At which biaxial strain in the (010) plane does the volume per atom of Zr3TiN2 (Pm) reach 14.81 Å³, within 0.05 Å³? We answer this with PBEsol calculations in VASP. Keep in mind that runs exist for -2.4, -1.2, 0, +1.2 and +2.4 % only.

The first run, at +1.2 %, gives 15.07 Å³. The current value is too high. We know that stretching a crystal usually gives it more volume. That points to -1.2 % as the next setting, and it gives 14.56 Å³. From a straight line through the last two points, the target should lie near 0.0 %. The closest setting we can use is 0 %, and there the result is 14.81 Å³. This is within the tolerance, so the search ends here.

To keep track, every run mentioned above is listed here in the order in which it was made.

```
strain (%)  volume per atom (Å³)
1.2                        15.07
-1.2                       14.56
0                          14.81
```